Search for a specified longitudinal speed of sound among crystals that contain cobalt

Calculations with PET-OMat-S in UPET 0.3.1 are used to search 12 crystals that contain cobalt for a longitudinal speed of sound of 4.71 km/s, within 0.06 km/s. One candidate is calculated at a time. The mean atomic masses of the candidates are known beforehand and are tabulated below.

```
candidate,structure,mean atomic mass (u)
Ti2CoCuSn2,P3m1,75.9
Ta4Co7Ni,C2/m,99.6
HfCoIr2Si4,Pm,91.8
Mn4GaCo2Si,P-4m2,54.4
In2Co,P4/mmm,96.2
Cr2Co2SiGe,P-3m1,53.8
Co3Cu,R-3m,60.1
CoNiPt,I4mm,104.2
Ti4FeCo3,Im-3m,53.0
CoPt3Si2Ge2,Pm,105.7
FeCoRuGe,F-43m,72.1
Co2NiIr,P2_1/m,92.2
```

Earlier results for crystals that contain cobalt show that those with a higher mean atomic mass mostly have a lower longitudinal speed of sound. This guides the choice of the next candidate.

The initial candidate is Ti4FeCo3, which gives 6.05 km/s. To lower the result, the next crystal has a higher mean atomic mass: In2Co, at 96.2 u. Its calculation gives 4.25 km/s. Since the result falls short of the target, the next candidate should have a lower mean atomic mass. This is FeCoRuGe (72.1 u), which gives 5.50 km/s. From a straight line through the previous two results, the target should lie at a mean atomic mass of about 87.3 u. The nearest remaining crystal, HfCoIr2Si4 at 91.8 u, gives 4.67 km/s. This is the crystal that was sought, and the search ends.